The aim is to find the pressure that brings the lattice parameter a of TlAuPd2 (P4_2/mmc) to 6.69 Å, within 0.01 Å. This is done by a sequence of calculations with r2SCAN in VASP. The settings open to calculation are restricted to 0, 2, 4 and 6 GPa.

A value of 6.65 Å results from the first run, at 6 GPa. Because the current result is too low and pressure usually shortens the lattice parameters, the search proceeds to 4 GPa. The value found there is 6.68 Å. This is within the tolerance, and the search ends.